Finding a crystal with a given band gap among crystals that contain indium

We seek, among 13 crystals that contain indium, a crystal with a band gap of 1.08 eV. A deviation of 0.10 eV is accepted. Each candidate is calculated separately with TPSS, using VASP. Before these calculations, all structures were relaxed with PBEsol. For every candidate, the mean atomic mass is already known. The table lists it.

| candidate | structure | mean atomic mass (u) |
|---|---|---|
| AlIn3As4 | R3m | 84 |
| Ba2InSbSe5 | Cmc2_1 | 101 |
| In2TeS | Pmn2_1 | 97 |
| In2O3 | R-3c | 56 |
| Al3InO6 | R3 | 29 |
| MgZn2In2O6 | R3m | 44 |
| Sc2GaInO6 | Cm | 37 |
| Ga2InAs3 | P3m1 | 80 |
| Sr2VInO6 | Fm-3m | 44 |
| Ga3In2As5 | C2 | 81 |
| GdInCuO4 | I4mm | 57 |
| YAlIn2N4 | R-3m | 50 |
| AlGa2In3N6 | P3m1 | 50 |

Earlier results suggest a rule that holds for crystals that contain indium. Where the mean atomic mass is higher, the band gap is mostly smaller. We follow this rule in choosing candidates.

First, AlGa2In3N6 is calculated. Its band gap is 0.40 eV. The result lies below the target. We therefore turn to a crystal with a lower mean atomic mass: Sc2GaInO6, at 37 u. Its value is 3.52 eV. The value is too high. A higher mean atomic mass is called for, so MgZn2In2O6 comes next (44 u). The result is 1.04 eV. With this result the target is met. The search ends here.